The task is to find the biaxial strain in the (001) plane at which the mean nearest-neighbour distance of Al4CuRu (P4/mmm) reaches 2.5288 Å, within 0.0009 Å. Each run is an r2SCAN calculation in VASP. Only the settings 0, +0.75, +1.5 and +2.25 % are supported for runs.

The initial run is made at 0 % and gives 2.5104 Å.

+0.75 % is chosen next because the value is too low and stretching a crystal usually moves its atoms apart. The calculation returns 2.5160 Å.

Drawing a straight line through the last two results puts the target near +2.46 %. The next run uses +2.25 % and gives 2.5294 Å.

That lies within the tolerance, which ends the search.

For reference, the runs described above appear below in the order of execution.

```
strain (%)  mean nearest-neighbour distance (Å)
0                                        2.5104
0.75                                     2.5160
2.25                                     2.5294
```